At which thickness of a film with (010) faces does the density of states near the Fermi level of Zr2HfTiN2 (Amm2) reach 0.88 states/eV per atom, within 0.01 states/eV per atom? Calculations with PBE in Quantum ESPRESSO 7.5 answer this. Keep in mind that the crystal can be computed at 3.8, 7.7, 11.5 and 15.4 Å only.

Starting at 3.8 Å, we obtain 0.98 states/eV per atom. Next comes 7.7 Å, which gives 0.88 states/eV per atom. It is chosen because the first run, made at the extreme setting, gave a value that was too high, so only settings on the opposite side are left to try. No more runs are needed, since this result is within the tolerance of the target.